Which of the crystals of space group R-3m reaches the wanted Fermi velocity?

Our aim is a crystal with a Fermi velocity of 13.43 ×10⁵ m/s, within 0.30 ×10⁵ m/s, among 10 crystals of space group R-3m. We calculate candidates one after the other with LDA in SIESTA.

Earlier calculations provide the mean nearest-neighbour distance of each candidate, listed below.

\begin{tabular}{lr}
\hline
candidate & mean nearest-neighbour distance (Å) \\
\hline
CoCu3 & 2.453 \\
CuPt & 2.612 \\
NbS2 & 2.455 \\
Cd2TeSe & 2.853 \\
ZnCdSe2 & 2.677 \\
CuO2 & 1.917 \\
MgCoO2 & 2.064 \\
Ca2N & 2.371 \\
PbBi & 3.180 \\
GaAlSb2 & 2.838 \\
\hline
\end{tabular}

The choice follows a trend from earlier results for crystals of space group R-3m: where the mean nearest-neighbour distance is larger, the Fermi velocity is mostly higher. The search begins with GaAlSb2. Its Fermi velocity is 8.98 ×10⁵ m/s. Too low. We therefore turn to PbBi, whose mean nearest-neighbour distance is larger at 3.180 Å, and obtain 13.57 ×10⁵ m/s. PbBi meets the target with 13.57 ×10⁵ m/s, after two runs.